The aim is to find the strain along [0001] under uniaxial stress at which the transverse strain of CoNi2Pt2Si4 (P3m1) reaches 0.10 %, within 0.02 %. This is determined by calculations with PBE in VASP. The setting can take only the values -1, -0.5, +0.5 and +1 %, and no others are available for calculation.

The search begins at −1 %, where the result is 0.20 %. At this stage the result was too high. It is known that a crystal that is stretched in one direction usually shrinks across it. Accordingly, the search moved to +0.5 %, where the calculated value was −0.10 %.

Drawing a straight line through the two latest results gives about −0.50 % for the target. The run is made at −0.5 %, the nearest available setting, and yields 0.10 %. This satisfies the tolerance. In total the search comprised three runs.